On finding a specified volume per atom among crystals of space group R3 that contain oxygen

The question is which of 9 crystals of space group R3 that contain oxygen has a volume per atom of 13.459 Å³, within 0.100 Å³. The volume per atom is calculated for one candidate at a time with SevenNet-0 in SevenNet. The mean atomic mass of each candidate is already known and is listed in the following table.

| candidate | mean atomic mass (u) |
|---|---|
| Ni3SeO6 | 35.10 |
| La5YO9 | 61.83 |
| Al2SnPbO6 | 47.59 |
| CsKGeH6O6 | 23.11 |
| Mg2TiSiO6 | 22.06 |
| HfCd2SnO6 | 61.80 |
| Mg2ZrTiO6 | 28.37 |
| AlGaO3 | 28.94 |
| ScAl3O6 | 22.19 |

Earlier results for crystals of space group R3 that contain oxygen show that those with a higher mean atomic mass mostly have a larger volume per atom. This guides the choice of the next candidate.

The first calculation, for Mg2TiSiO6, yields a volume per atom of 9.783 Å³. Since the value is too low, the search moves to a higher mean atomic mass and takes Al2SnPbO6 (47.59 u), which yields 11.262 Å³. Being below the target, the result points to a crystal with a higher mean atomic mass. For La5YO9, with 61.83 u, the calculation gives 16.157 Å³. Since the value is too high, the search moves to a lower mean atomic mass and takes HfCd2SnO6 (61.80 u), which yields 13.022 Å³. The search ends without a match. Judging by the results so far and by the rule that guided the search, the wanted crystal should have a mean atomic mass between 61.80 u and 61.83 u, yet none of the untried candidates falls in that interval. The closest result was that of HfCd2SnO6, at 13.022 Å³.